For GaBSbAs (R3m), the mean nearest-neighbour distance depends on pressure. Which value gives 2.213 Å, within 0.003 Å? LDA calculations in VASP 6.6.1 decide. We may pick from 0, 2.5, 5 and 7.5 GPa. No other setting can be run.

We start at 0 GPa. The result is 2.233 Å.

We know that pressure usually brings the atoms closer together. The current value is too high. This points to 2.5 GPa as the next setting. The result is 2.214 Å. Close enough. The target of 2.213 Å is reached, and the search ends after two runs.